Selecting from crystals that contain silicon by volume per atom

Which of 8 crystals that contain silicon has a volume per atom of 14.01 Å³, within 0.30 Å³? We calculate the volume per atom for one candidate at a time, with PBE in VASP.

We already know the mean atomic mass for each candidate:

```
candidate	mean atomic mass (u)
RbSi2 (CdI2 type)	47.21
Ti2Si (antifluorite)	41.27
Hf3Si2F (P-6m2)	101.77
IrSi4Ge2 (P-3m1)	64.26
Si3Ge2 (I4/mmm)	45.90
TiTa2Si3 (P6/mmm)	82.34
SiN (R3m)	21.05
Si5As3 (Im-3m)	45.65
```

For crystals that contain silicon, earlier results link the two properties: when the mean atomic mass is higher, the volume per atom is mostly larger. We choose candidates with this in mind.

First we calculate RbSi2. We get 27.39 Å³.

Too high. SiN has a lower mean atomic mass, 21.05 u. Its result is 12.30 Å³.

The value falls short. We choose Ti2Si, whose mean atomic mass of 41.27 u is higher. The calculation yields 17.62 Å³.

Compare the remaining candidates with the range from 21.05 u to 41.27 u. The results so far and the search rule put the wanted mean atomic mass inside this range. No untried candidate lies inside it. The search therefore ends without a result. Of the crystals computed, SiN gives the closest value, 12.30 Å³.